# Finding the biaxial strain in the (0001) plane that gives NaNbO3 (R3c) a chosen volume per atom

The biaxial strain in the (0001) plane is varied until the volume per atom of NaNbO3 (R3c), calculated with PET-OMat-S in UPET 0.3.1, lies within 0.03 Å³ of 12.79 Å³. Calculations are available only at 0, +0.8, +1.6 and +2.4 %.

The first run, at 0 %, gives 12.59 Å³. The value so far is too low. Since stretching a crystal usually gives it more volume, the next setting is +1.6 %, which gives 12.87 Å³. A linear estimate from the last two runs puts the target near +1.14 %. The closest available setting is +0.8 %, which gives 12.73 Å³. The search ends without a match. Settings +0.8 % and +1.6 % are neighbours whose results enclose 12.79 Å³, yet both miss the tolerance. The best available is +0.8 % (12.73 Å³), and interpolating between the two gives about +1.14 %.

All runs described above are collected here in order.

```
strain (%)  volume per atom (Å³)
0                          12.59
1.6                        12.87
0.8                        12.73
```